Density across crystals that contain copper: finding a suitable candidate

Target: a density of 10.43 g/cm³, within 0.30 g/cm³. Candidates: 11 crystals that contain copper. Method: HISS in the unnamed plane-wave code, one crystal per run. We already have the mean atomic mass for all candidates, as listed here.

\begin{tabular}{lrr}
\hline
candidate & structure & mean atomic mass (u) \\
\hline
Ni4CuSn2Sb & I4/mmm & 82 \\
SrCuO2 & Cmcm & 46 \\
Cu3Au2Sn & C2 & 117 \\
AlCu2BS4 & I-4 & 37 \\
MgCuAgSiSe4 & I-4 & 67 \\
CaCuSb & P6\_3/mmc & 75 \\
ZnInCuSe3 & Cm & 80 \\
CuRh2 & I4/mmm & 90 \\
CuAg2 & I4/mmm & 93 \\
Cu2ZnSnS4 & I-4 & 55 \\
NiCuPd2Sn4 & C2/m & 101 \\
\hline
\end{tabular}

We rely on a trend seen earlier for crystals that contain copper: where the mean atomic mass is higher, the density is mostly higher as well. This helps decide which candidate comes next.

1. We start with CaCuSb. It gives 5.27 g/cm³.
2. To bring the value up toward the target, we try a higher mean atomic mass. Cu3Au2Sn, at 117 u, gives 12.55 g/cm³.
3. According to a straight line through the two most recent results, the target corresponds to a mean atomic mass of about 105 u. The candidate closest to this value is NiCuPd2Sn4, with 101 u, and it produces 8.98 g/cm³.

After three runs, the search stops here without a match. To meet the target of 10.43 g/cm³, the mean atomic mass would need to lie between 101 u and 117 u, and no untried candidate has a value in that window. The nearest we came was NiCuPd2Sn4, with 8.98 g/cm³.